This search determined the biaxial strain in the (0001) plane at which the band gap of Zn2SiSnO6 (R3) equalled 3.424 eV within 0.040 eV, using r2SCAN in the unnamed plane-wave code. The available settings were limited to -2.4, -1.2, 0, +1.2 and +2.4 %, and no runs were made at other values.

Starting at 0 %, the calculation returned 3.120 eV. The result was too low, and by itself it could not show the direction to take. A run at +1.2 % followed and gave 2.929 eV.

The straight line through the two most recent results crossed the target near -1.9 %. At -2.4 %, the nearest available setting, the result was 3.445 eV. This was within the tolerance, and the search ended.